### Control of the share of Nb replaced by Ta to set the density of Nb6HgSn (Pm-3)

Calculations with SevenNet-l3i5 (SevenNet) are used to find the share of Nb replaced by Ta that brings the density of Nb6HgSn (Pm-3) to 12.04 g/cm³, within 0.20 g/cm³. Calculations are available only at the following settings: 0, 33.3, 50, 83.3 and 100 %.

The first run, at 33.3 %, gives 11.56 g/cm³.

Since the value is too low and its dependence on the setting is unknown, a second point at 83.3 % is calculated: 14.49 g/cm³.

The target lies between the results at 33.3 % and 83.3 %. The intermediate setting 50 % gives 12.53 g/cm³.

The target of 12.04 g/cm³ falls between the results of the adjacent settings 33.3 % and 50 %, and neither result lies within the tolerance, so no setting qualifies. The best available is 33.3 %, giving 11.56 g/cm³. Interpolating linearly gives an estimate of about 42 %.